Screening crystals of three elements for a target effective electron mass

Target effective electron mass 0.903 mₑ, tolerance 0.030 mₑ, among 12 crystals of three elements. Calculations one candidate at a time, LDA in the unnamed plane-wave code.

Band gap of each candidate, from earlier calculations:

| candidate | structure | band gap (eV) |
|---|---|---|
| Sc3In2N5 | R-3m | 1.10 |
| Zn5CdTe6 | C222 | 0.37 |
| Li3PSe4 | I-42m | 1.78 |
| ZrPI | P3m1 | 1.28 |
| ScAgO2 | P3m1 | 0.57 |
| MgCN2 | R-3m | 3.56 |
| TaNbO5 | Pmc2_1 | 2.74 |
| ZrSiC2 | P6_3mc | 0.60 |
| GaInN2 | P-3m1 | 0.61 |
| AlB3P4 | P-43m | 0.80 |
| Hg4ICl7 | Pm | 0.59 |
| Al3As2P | P3m1 | 1.25 |

The choice of candidate relies on earlier results for crystals of three elements, in which a larger band gap mostly came with a larger effective electron mass.

First run on ScAgO2: 0.416 mₑ.

Being below the target, this result points to a crystal with a larger band gap. TaNbO5, whose band gap is 2.74 eV, gives 0.687 mₑ.

A larger band gap should raise the result. Candidate MgCN2 (3.56 eV) gives 0.923 mₑ.

This crystal meets the target within tolerance, found after three runs. End of search.